The search concerned 13 crystals of space group R32. A formation energy of −0.5883 eV/atom, with a tolerance of 0.1000 eV/atom, was to be found, and the candidates were calculated one at a time at the PBE level with VASP.

The candidates are listed below together with their volume per atom, taken from earlier calculations.

```json
[
  {"candidate": "Ba3Cu3SiGe2", "volume per atom (Å³)": 26.11},
  {"candidate": "CaHfFe2O6", "volume per atom (Å³)": 10.66},
  {"candidate": "SrTiAl2O6", "volume per atom (Å³)": 10.41},
  {"candidate": "Mg3S2", "volume per atom (Å³)": 21.19},
  {"candidate": "LuScAl2O6", "volume per atom (Å³)": 9.88},
  {"candidate": "ZnSiO3", "volume per atom (Å³)": 9.20},
  {"candidate": "Sr3MgSi8", "volume per atom (Å³)": 22.58},
  {"candidate": "Nd4Ni3Si", "volume per atom (Å³)": 22.71},
  {"candidate": "CeIn2PbO6", "volume per atom (Å³)": 14.43},
  {"candidate": "SrY2SnO6", "volume per atom (Å³)": 15.56},
  {"candidate": "Au5Sn", "volume per atom (Å³)": 18.90},
  {"candidate": "Ca2SiCO6", "volume per atom (Å³)": 13.58},
  {"candidate": "Sr3CaSi8", "volume per atom (Å³)": 23.09}
]
```

The selection is guided by earlier results for crystals of space group R32, in which a larger volume per atom mostly went with a higher formation energy.

For Sr3CaSi8, calculated first, the result was −0.3519 eV/atom. Since the last result was too high, a candidate with a smaller volume per atom was taken. For Sr3MgSi8 (22.58 Å³), −0.2253 eV/atom was obtained. Contrary to the rule of thumb, the result for Sr3MgSi8 departed from the target. The volume per atom alone is thus insufficient as a guide, and the search was continued. Since the last result was too high, a candidate with a smaller volume per atom was taken. For Mg3S2 (21.19 Å³), −0.6387 eV/atom was obtained. This crystal is therefore the one that was sought, and the search is ended.